## Searching among crystals of three elements for a given mean nearest-neighbour distance

We are given 12 crystals of three elements and wish to find one whose mean nearest-neighbour distance lies within 0.0100 Å of 2.6779 Å. The mean nearest-neighbour distance is computed for a single candidate at a time, with sX-LDA in VASP. The mean atomic mass of each candidate is already known and is given in the table below.

| candidate | structure | mean atomic mass (u) |
|---|---|---|
| Zr2PtS6 | P-31m | 63.3 |
| MgInSb | half-Heusler | 87.0 |
| ZnSnSb2 | I-42d | 106.9 |
| MgCuSb | half-Heusler | 69.9 |
| ZrPt2S6 | P-31m | 74.9 |
| Ga2TeSe | P3m1 | 86.5 |
| LiMgSb | half-Heusler | 51.0 |
| ZnCdSe2 | Cm | 83.9 |
| La3YO | Pm-3m | 104.3 |
| La3ScO | Pm-3m | 95.5 |
| MgAuSb | half-Heusler | 114.3 |
| Al2SbAs | P-6m2 | 62.7 |

Among crystals of three elements, a higher mean atomic mass has mostly gone with a larger mean nearest-neighbour distance in earlier results, and this guides which candidate to try.

Take ZrPt2S6 first. Its calculated mean nearest-neighbour distance is 2.3901 Å. Since the value is too low, we choose ZnSnSb2, with a higher mean atomic mass of 106.9 u, and obtain 2.6741 Å. This crystal is therefore the one we wanted, found after two runs.